# Which pressure brings MgZn2Ag (Heusler) to the wanted Fermi velocity?

Our target is a Fermi velocity of 12.72 ×10⁵ m/s for MgZn2Ag (Heusler), within 0.02 ×10⁵ m/s. We vary the pressure and calculate each setting with LDA in FLEUR. All structures have already been relaxed with PBEsol, and we use them as they are. At present the workflow accepts just the settings 0, 4, 8 and 12 GPa.

We begin with a run at 0 GPa, which gives 12.65 ×10⁵ m/s. Because the first run starts at the end of the available range and falls short of the target, the search continues only on the remaining side. Setting 4 GPa follows and yields 12.73 ×10⁵ m/s. The value is close enough to 12.72 ×10⁵ m/s, so no further runs follow. An interpolation between the runs puts the exact value of 12.72 ×10⁵ m/s at about 3.50 GPa.